### The strain along [11-20] under uniaxial stress at which Al2GaInSe6 (R3) attains a specified mean nearest-neighbour distance

This brief records a search for the strain along [11-20] under uniaxial stress that brings the mean nearest-neighbour distance of Al2GaInSe6 (R3) to 2.5560 Å, to within 0.0006 Å, using WC as implemented in SIESTA. Calculations are available only at the following settings: -1, 0, +1 and +2 %.

A first calculation is made at 0 %, with the result 2.5638 Å. At this stage the result is too high. It is known that stretching a crystal usually moves its atoms apart. The search therefore moves to -1 %, where the value is 2.5560 Å. The value is sufficiently close to the target of 2.5560 Å, and the search is complete after two runs.